## Effective hole mass across crystals of four elements: a targeted search

Target: an effective hole mass of 0.23 mₑ ± 0.02 mₑ. Candidates: 10 crystals of four elements. Method: PBE+D3(BJ), GPAW, one candidate per run.

For each candidate, the minimum direct gap is already available from previous calculations, as follows.

```
candidate,structure,minimum direct gap (eV)
LuAgH2F2,R3m,2.712
BiAsTeSe2,R3m,0.408
BiSbTeSe2,P2/m,0.312
BaZrI2O2,P4mm,1.821
ZrPtSe2S2,P2/m,0.553
GaInSeS,P6_3mc,0.595
Li2Be2SeC,P4mm,1.850
In8Te2Se3S3,Pm,0.451
GeSnSeS3,P3m1,0.805
WMo2Se2S4,Cm,1.349
```

Earlier work on crystals of four elements shows that a larger minimum direct gap is mostly found together with a larger effective hole mass, and this is used to direct the search.

The search starts with BiAsTeSe2, which gives 0.16 mₑ. Below target. Next: GaInSeS, larger minimum direct gap (0.595 eV). Result: 0.24 mₑ. That identifies the crystal in question, and the search stops here.